Which of 14 crystals of space group R-3m has a Debye temperature of 343 K, within 10 K? We calculated the Debye temperature with PET-OMAD-S in UPET, one candidate at a time. For each candidate, the volume per atom is known from earlier calculations, as shown in the following table.

| candidate | volume per atom (Å³) |
|---|---|
| V2AlC | 11.797 |
| RbYS2 | 26.385 |
| Mg4AlSb | 24.852 |
| TiTaAl2Ru4 | 13.988 |
| Sb | 29.765 |
| SnN3 | 10.730 |
| K4ZnAs2 | 35.506 |
| Ca2AsBr | 27.349 |
| ZrHf4N5 | 11.452 |
| Al4CuIr | 16.252 |
| Lu2HfB6 | 10.310 |
| Mg8TeSe4S3 | 19.882 |
| NaInO2 | 12.476 |
| Al2Cu5Rh | 12.247 |

We guided the choice by a trend seen in earlier results for crystals of space group R-3m. Those with a larger volume per atom mostly show a lower Debye temperature.

The first calculation, for NaInO2, gives 452 K.

The result exceeds the target. Mg8TeSe4S3, with its larger volume per atom of 19.882 Å³, gives 403 K.

The linear estimate for the volume per atom is 28.951 Å³. Among those left, Sb is closest, at 29.765 Å³. Its value is 204 K.

A linear estimate places the target near a volume per atom of 22.862 Å³. The closest remaining candidate is Mg4AlSb, with 24.852 Å³, which gives 342 K.

The result is within the tolerance, so the search ends with this crystal after four runs.